The density of GeSnF8 (C2/m) is to be brought to 4.17 g/cm³, within 0.01 g/cm³. The required strain along [010] under uniaxial stress is found by runs with PBE+D3(BJ), done in the unnamed plane-wave code. No settings other than -1, 0, +1 and +2 % can be used for the runs.

The search is started at 0 %. The result is 4.24 g/cm³. The present value is too high. The side to search is set by a known relation: stretching a crystal usually lowers its density. Accordingly +1 % is used. It yields 4.20 g/cm³. A straight line through the last two results points to about +1.8 %. The closest available setting, +2 %, gives 4.17 g/cm³. The target of 4.17 g/cm³ is therefore reached within the tolerance. The search stops here.